For Co2Si (P6_3/mmc), we search for the pressure that yields a density of 7.48 g/cm³, allowing a deviation of 0.03 g/cm³. Each trial is a calculation with GFN1-xTB in tblite. For this question we are restricted to runs at 0, 4, 8 and 16 GPa.

A first calculation at 0 GPa returns 7.40 g/cm³.

The result up to this point is too low. It is known that pressure raises the density, so the setting has to be shifted accordingly, and with 4 GPa the calculation gives 7.53 g/cm³.

No available setting reaches the target. The two neighbouring settings 0 GPa and 4 GPa bracket 7.48 g/cm³, yet both results miss it by more than the tolerance. Of these, 4 GPa comes closest with 7.53 g/cm³, and a linear interpolation places the target at about 2.5 GPa.